**Finding the biaxial strain in its plane that gives CdO (single layer) a chosen work function**

What biaxial strain in its plane gives CdO (single layer) a work function of 4.536 eV, within 0.040 eV? PBE calculations in VASP provide the answer. Calculations are available only at -2.4, -1.2, 0, +1.2 and +2.4 %.

The first result, at 0 %, is 4.368 eV.

Too low, but a single run gives no direction. A second run at -2.4 % gives 3.942 eV.

A straight line through the last two runs reaches the target at about +0.9 %. The nearest available setting, +1.2 %, gives 4.535 eV.

The search therefore ends, since the result is within the tolerance.